Using Stillinger-Weber in LAMMPS, we looked for the strain along [010] under uniaxial stress at which the volume per atom of Zn3HgTe4 (Amm2) equals 29.420 Å³ to within 0.020 Å³. The calculations can only be carried out at -3, -2, -1 and 0 %, so the answer has to come from among these settings.

The search begins at -3 %, where the value is 29.311 Å³. Our current value is too low. Physics points the way here: stretching a crystal usually gives it more volume. Following that, we moved to -1 % and obtained 29.510 Å³.

A linear estimate based on the last two runs suggests about -1.9 %, so the next run is at -2 %, which comes out at 29.410 Å³. This meets the tolerance, and the search is finished.